# Effective hole mass of HfSi2GeO8 (Pm) as a function of biaxial strain in the (010) plane

At which biaxial strain in the (010) plane does the effective hole mass of HfSi2GeO8 (Pm) come to 1.683 mₑ, within a tolerance of 0.010 mₑ? This is established through calculations with PBEsol using Quantum ESPRESSO. Results can be obtained at -1.5, 0, +1.5 and +3 %, and at no other settings.

The first run, at 0 %, gives 1.610 mₑ.

This value is too low, and a single run does not indicate in which direction to proceed. A second run is therefore made at +1.5 %, giving 1.685 mₑ.

This value lies within the tolerance, and the search concludes.